### Screening crystals of space group I-42d that contain phosphorus for a target formation energy

This workflow searches 9 crystals of space group I-42d that contain phosphorus for a formation energy of -0.2127 eV/atom, accepting results within 0.0100 eV/atom. Each candidate is calculated in turn with RPA@r2SCAN in VASP 6.6.1. Before these calculations, all structures had been relaxed with r2SCAN. Below, the candidates are listed together with their mean atomic mass, which is known beforehand.

| candidate | mean atomic mass (u) |
|---|---|
| SiPbP2 | 74 |
| NaPN2 | 20 |
| CuSiP2 | 38 |
| SiSnP2 | 52 |
| Si2BP | 24 |
| CdSiP2 | 51 |
| CuPN2 | 31 |
| ZnSiP2 | 39 |
| AgPN2 | 42 |

Earlier results for crystals of space group I-42d that contain phosphorus show that those with a higher mean atomic mass mostly have a higher formation energy, and this guides the choice of the next candidate.

The search starts with CuSiP2. Its formation energy comes out at -0.1002 eV/atom. Too high. The next choice is CuPN2, whose mean atomic mass of 31 u is lower, and it yields -0.2063 eV/atom. As this falls within the tolerance, the search ends with this crystal after two runs.